Calculations at the PBE level with the unnamed code were used to find the biaxial strain in the (0001) plane for which the mean nearest-neighbour distance of Al4In4Sb3AsP4 (R3m) equals 2.4920 Å to within 0.0008 Å. No runs are possible at settings other than -1, -0.5, 0, +0.5 and +1 %.

A first run at +1 % gave 2.5006 Å.

The value obtained so far was too high. Since stretching a crystal usually moves its atoms apart, the search moved to 0 %, which gave 2.4922 Å.

With this value, the target is reproduced within the tolerance, and the search was terminated.